**Searching crystals of three elements for a target effective electron mass**

Which of these 10 crystals of three elements has an effective electron mass of 0.12 mₑ, to within 0.02 mₑ? We find out by calculating candidates one after another with LAK in VASP.

For each candidate, the band gap from earlier calculations is listed below.

| candidate | structure | band gap (eV) |
|---|---|---|
| Ga3In2As5 | Imm2 | 0.496 |
| Al4As3P | P-43m | 2.098 |
| Sr4SeS3 | Pm-3m | 3.072 |
| CsCdBr3 | cubic perovskite | 1.698 |
| MgZn3O4 | Pmm2 | 1.868 |
| Si4SnC5 | R3m | 1.504 |
| HfGeO4 | I4_1/a | 5.046 |
| BaMgTe4 | P2_1/c | 1.531 |
| GaAlSb2 | P-4m2 | 0.788 |
| Pb2TeO5 | C2/m | 2.074 |

For crystals of three elements, earlier results point to a trend: the band gap and the effective electron mass mostly rise together. So a larger band gap suggests a larger effective electron mass, and we pick accordingly. Starting with BaMgTe4, we get an effective electron mass of 0.46 mₑ. Since the value is too high, we try Ga3In2As5, which has a smaller band gap of 0.496 eV. Result: 0.03 mₑ. Linear estimate from the last two results: a band gap of about 0.713 eV. Among the candidates left, GaAlSb2 is closest (0.788 eV) and gives 0.13 mₑ. This crystal fits the requirement, which wraps up the search after three runs.